Which of 14 crystals of space group P4/mmm that contain nickel has a formation energy of -0.1178 eV/atom, within 0.0200 eV/atom? We calculate the formation energy one candidate at a time with r2SCAN in VASP.

Known values of mean atomic mass for all candidates:

\begin{tabular}{lr}
\hline
candidate & mean atomic mass (u) \\
\hline
Fe4Co5Ni & 57.67 \\
NbCo2Ni & 67.37 \\
Mn4Ga5Ni & 62.71 \\
CoNi6Pd & 64.69 \\
MnNi6Pt5 & 115.21 \\
TiNiSi4 & 36.48 \\
NiCu2Ag & 73.41 \\
Ca2Ni2O5 & 30.84 \\
Mn4Al5Ni & 41.34 \\
Mn4In5Ni & 85.25 \\
TiNiSi2 & 40.68 \\
In4NiPd & 104.07 \\
MnNi6Pd & 64.19 \\
FeNiPt2 & 126.17 \\
\hline
\end{tabular}

Among crystals of space group P4/mmm that contain nickel, a higher mean atomic mass has mostly gone with a higher formation energy in earlier results, and the search uses this as a guide.

For TiNiSi4, the first candidate, the result is -0.3648 eV/atom.

Below target, so we choose a higher mean atomic mass. Fe4Co5Ni (57.67 u) gives -0.1607 eV/atom.

A linear estimate based on the last two results gives a mean atomic mass of about 62.12 u. Of the remaining crystals, Mn4Ga5Ni is closest at 62.71 u, and its result is -0.2469 eV/atom.

The result of Mn4Ga5Ni moved away from the target, against the rule of thumb, so mean atomic mass is not all that counts. The search continues. With the result too low, we turn to NbCo2Ni, which has a higher mean atomic mass (67.37 u). Result: -0.1239 eV/atom.

This crystal is the one sought, so the search ends after four runs.